The question is which of 13 crystals that contain cerium has a volume per atom of 22.0 Å³, within 0.6 Å³. The volume per atom is calculated with PBEsol in VASP 6.6.1, one candidate at a time. For each candidate, the table gives the mean atomic mass, which is known in advance.

\begin{tabular}{lr}
\hline
candidate & mean atomic mass (u) \\
\hline
Ce3In (Cu3Au type) & 134 \\
Ce2TiO6 (P-3m1) & 47 \\
LaCeOs4 (F-43m) & 173 \\
CeGa2Ni2 (I4/mmm) & 79 \\
CeGaNi2As (I4mm) & 80 \\
NaCeTi2O6 (Fm-3m) & 35 \\
CeGa2Co2 (I4/mmm) & 79 \\
Ce2SbO2 (I4/mmm) & 87 \\
Ba2CeMoO6 (P4/mmm) & 61 \\
LaCeH6 (R-3m) & 36 \\
CePtBi (half-Heusler) & 181 \\
CeAu2Si2 (I4/mmm) & 118 \\
LiCeBi (half-Heusler) & 119 \\
\hline
\end{tabular}

Among crystals that contain cerium, a higher mean atomic mass has generally gone together with a larger volume per atom in earlier results, which helps to decide which candidate to try.

The search opens with Ce2TiO6, for which the result is 11.8 Å³. As the result is too low, the search moves to a higher mean atomic mass and takes Ce3In (134 u), which comes out at 25.9 Å³. A linear estimate through the previous two points places the target at a mean atomic mass near 110 u. Of the untried candidates, CeAu2Si2 with 118 u lies closest and comes out at 18.4 Å³. Following a straight line through the last two results, the target should lie at a mean atomic mass of about 126 u. The nearest candidate still available is LiCeBi, with 119 u, and it gives 25.2 Å³. After four runs, the closest result remains that of LiCeBi, at 25.2 Å³. The search rule and the values obtained so far indicate that the wanted crystal has a mean atomic mass between 118 u and 119 u, and as no untried candidate lies in that range, the search ends without a match.